**Reaching a set mean nearest-neighbour distance in InBSb2 (R3m) by varying the pressure**

The question is which pressure gives InBSb2 (R3m) a mean nearest-neighbour distance of 2.410 Å, to within 0.001 Å. I answered it with r2SCAN calculations in VASP. Runs are only available at 0, 1, 2 and 3 GPa.

I started at 0 GPa and got 2.441 Å. The value is too high, and since pressure usually brings the atoms closer together, the next run uses 1 GPa. It gives 2.431 Å. A straight line through the last two runs reaches the target at about 3.1 GPa. The nearest available setting is 3 GPa, which gives 2.410 Å. Close enough to 2.410 Å, so that ends the search after three runs.